The aim is to find which of 10 crystals that contain bismuth has a density of 5.790 g/cm³, within 0.200 g/cm³. The density is calculated for one candidate at a time with PBEsol in VASP. Known values of the mean atomic mass for all candidates are given in the table.

```
candidate    structure  mean atomic mass (u)
ZnSn5BiAsP2       Amm2                100.48
NaZr2BiO6       P4/mmm                 51.04
Ba4BiSb           I4mm                146.68
SrZrPt2Bi2         R3m                164.49
NaLiFe2Bi2        P4mm                 93.26
V2AlBiO8           P-1                 38.82
Sr2ScBiO6          R-3                 52.52
InNi3PdBi         P3m1                101.05
Li2BiSbO6         P4/m                 44.06
BiAs         NiAs type                141.95
```

For crystals that contain bismuth, a higher mean atomic mass has in earlier results usually been accompanied by a higher density. The next candidate was selected accordingly.

1. NaZr2BiO6 is calculated first and gives 6.161 g/cm³.
2. This result is too high, so a crystal with a lower mean atomic mass is taken next: Li2BiSbO6, with 44.06 u. It gives 6.065 g/cm³.
3. To lower the result, a candidate with a lower mean atomic mass is selected: V2AlBiO8 (38.82 u), giving 5.750 g/cm³.

Its value lies within the tolerance, and it is thus the crystal sought.